The question was which of 8 crystals of four elements had a band gap of 3.83 eV, within 0.08 eV. The band gap was calculated for one candidate at a time with CAM-B3LYP in VASP 6.6.1. Below, each candidate is listed with its mean nearest-neighbour distance, taken from earlier calculations.

| candidate | mean nearest-neighbour distance (Å) |
|---|---|
| ZnCu2GeSe4 (I-42m) | 2.412 |
| MgZrAlIr (F-43m) | 2.770 |
| MgZrTlIr (F-43m) | 2.866 |
| AlCd2AgS4 (I-42m) | 2.375 |
| Zn2AlAgS4 (I-42m) | 2.321 |
| MgZrInIr (F-43m) | 2.846 |
| Al2CuAuSe4 (I-4) | 2.437 |
| Al2GaAg3S6 (P31m) | 2.419 |

The search was guided by a trend seen earlier for crystals of four elements: where the mean nearest-neighbour distance was larger, the band gap was mostly smaller.

1. Al2CuAuSe4 was calculated first. Its band gap was 4.42 eV.
2. Too high. The search moved to a larger mean nearest-neighbour distance and chose MgZrAlIr, at 2.770 Å, which gave 3.79 eV.

The search ended here, since this was the crystal that had been sought.